**Share of Zn replaced by Cd needed for a given density in HgZnTe2 (Cm)**

We look for the share of Zn replaced by Cd that brings the density of HgZnTe2 (Cm) to 6.483 g/cm³, within 0.007 g/cm³, using MACE-MPA-0 calculations in MACE. Only the settings 0, 33.3, 66.7 and 100 % are available for runs.

The search starts at 100 %, which gives 6.392 g/cm³. With the first run at the edge of the range already too low, the remaining candidates all lie on one side. The next is 33.3 %, with 6.481 g/cm³. That is within the tolerance. The search stops here, after two runs.